Status of the search among crystals of space group P-3m1 for a wanted maximum zone-centre phonon frequency without LO shift

The task is to find, among 9 crystals of space group P-3m1, a crystal whose maximum zone-centre phonon frequency without LO shift is 180.4 cm⁻¹ to within 20.0 cm⁻¹. Each candidate is calculated separately using UPET 0.3.1 with PET-OMat-S. Here are the known values of the bulk modulus for the candidates, taken from earlier calculations.

| candidate | bulk modulus (GPa) |
|---|---|
| Mn3HgTe4 | 14.07 |
| Hf2VO6 | 245.45 |
| ZnNiGe2 | 87.40 |
| Ta4V6GaSi | 182.96 |
| In2Pd9Sn | 140.94 |
| MgSn2Se2S | 55.79 |
| Co5AuSn6 | 98.54 |
| Sm2TeS2 | 58.49 |
| MoSe2O9 | 125.10 |

For crystals of space group P-3m1, the maximum zone-centre phonon frequency without LO shift is mostly higher where the bulk modulus is higher, according to earlier results. This guided my choice.

The first candidate is Sm2TeS2, with a maximum zone-centre phonon frequency without LO shift of 266.4 cm⁻¹. Since the result is too high, I moved to Mn3HgTe4, whose bulk modulus is lower at 14.07 GPa. The result is 183.9 cm⁻¹. This crystal meets the target of 180.4 cm⁻¹, and I stopped the search here.